The question is which of 12 crystals of three elements has a density of 6.31 g/cm³, within 0.20 g/cm³. I calculated the density one candidate at a time with PBEsol in VASP.

The mean atomic mass is already known for every candidate, as listed below.

| candidate | mean atomic mass (u) |
|---|---|
| SnSiO4 (Pnc2) | 35.13 |
| YAlN2 (P-6m2) | 35.98 |
| VGaO2 (R-3m) | 38.17 |
| K2CuBr4 (P4/mmm) | 65.91 |
| InCu9Sn2 (P-6m2) | 77.01 |
| FeCo2Pd2 (R3m) | 77.31 |
| AlIn3N4 (P3m1) | 53.43 |
| Zr5TiN6 (Pmmm) | 49.00 |
| Y2SeS (P4/mmm) | 72.21 |
| BBiO4 (I-4) | 47.30 |
| CoAgIr (Imm2) | 119.67 |
| ZrTaC2 (C2/m) | 74.05 |

Among crystals of three elements, a higher mean atomic mass has mostly gone with a higher density in earlier results. I relied on that when picking candidates.

The first run, on BBiO4, gives 5.71 g/cm³. To bring the value up, AlIn3N4 is chosen for its higher mean atomic mass (53.43 u). Result: 6.24 g/cm³. That matches 6.31 g/cm³, so this is the crystal I was after, found in two runs.